This search looks for the thickness of a film with (001) faces that brings the electron affinity of TiO2 (I4_1/amd) to 4.78 eV (tolerance 0.01 eV). Calculations use PBE in VASP. The available settings are limited to 4.9, 7.3, 9.7 and 12.1 Å, and the answer must be sought among these.

At 7.3 Å the first run comes out at 4.71 eV. Below target. A second run at 9.7 Å should show the direction. It gives 4.78 eV. Close enough to 4.78 eV, so we're done.